# Adjusting the in-plane stress of PdPb2 (I4/mcm) by varying the biaxial strain in the (001) plane

A search was made for the biaxial strain in the (001) plane at which the in-plane stress of PdPb2 (I4/mcm) equals −1.07 GPa to within 0.10 GPa, using PBE as implemented in SIESTA 5.4.2. Calculations are available only at -1, -0.5, +0.5 and +1 %, so the search is confined to these settings.

A first run at +1 % produces 1.00 GPa. It is known that more stretching needs more tensile stress. As the result so far was too high, the search continued with −0.5 %, yielding −0.55 GPa. A straight line through the last two results reaches the target at about −1.00 %. The nearest available setting is −1 %, which gives −1.08 GPa. This lies within the tolerance, and the search ended there.